# Crystals of space group P-3m1 that contain sulfur selected by mean nearest-neighbour distance

Which of 12 crystals of space group P-3m1 that contain sulfur has a mean nearest-neighbour distance of 2.47 Å, to within 0.02 Å? The mean nearest-neighbour distance is obtained candidate by candidate from WC calculations in SIESTA.

The candidates and their previously known mean atomic mass are as follows.

| candidate | mean atomic mass (u) |
|---|---|
| TiAgS2 | 55.0 |
| KTiS2 | 37.8 |
| Pb3SeS2 | 127.4 |
| Cd2PbSe2S | 103.7 |
| Sr2CaS3 | 51.9 |
| LiTiS2 | 29.7 |
| Zn3Te2S | 80.6 |
| Cd3Te2S | 104.1 |
| Sn3Te2S | 107.2 |
| CsLi3S2 | 36.3 |
| Pb3Te2S | 151.5 |
| Ge3Te2S | 84.2 |

Among crystals of space group P-3m1 that contain sulfur, a higher mean atomic mass has in earlier results mostly gone together with a larger mean nearest-neighbour distance, and the selection follows this relation.

1. For the first candidate, Sr2CaS3, the calculation gives 2.92 Å.
2. A result above the target calls for a crystal with a lower mean atomic mass. The next candidate, LiTiS2 (29.7 u), gives 2.48 Å.

This crystal thus meets the target of 2.47 Å within the tolerance and ends the search after two runs.